## Crystals of space group P4/mmm that contain cobalt: looking for a given mean nearest-neighbour distance

Using PBE in GPAW, we calculate the mean nearest-neighbour distance of candidates from a set of 14 crystals of space group P4/mmm that contain cobalt, one at a time, until one lies within 0.01 Å of 2.58 Å.

We already know the mean atomic mass of all candidates. Here it is:

| candidate | mean atomic mass (u) |
|---|---|
| Al2CoCu | 44.11 |
| HfGa5Co | 83.72 |
| MnAl2Co | 41.96 |
| AlCo2Ir | 84.27 |
| CoNiSi4 | 38.33 |
| SrCoSO2 | 42.12 |
| CoPdSi4 | 46.28 |
| CoIrSi2 | 76.83 |
| Co2Cu | 60.47 |
| CoPtSi4 | 61.06 |
| TaCo2Ru | 99.97 |
| TaCo6W | 89.80 |
| SrCoTeO2 | 61.23 |
| SrCoSeO2 | 51.50 |

Among crystals of space group P4/mmm that contain cobalt, a higher mean atomic mass mostly goes with a larger mean nearest-neighbour distance, according to earlier results. That helps us decide which candidate to try. We start with CoPdSi4, which gives 2.37 Å. Since the result is too low, the next candidate should have a higher mean atomic mass. We take HfGa5Co (83.72 u) and get 2.58 Å. This crystal meets the target of 2.58 Å within the tolerance, so we stop after two runs.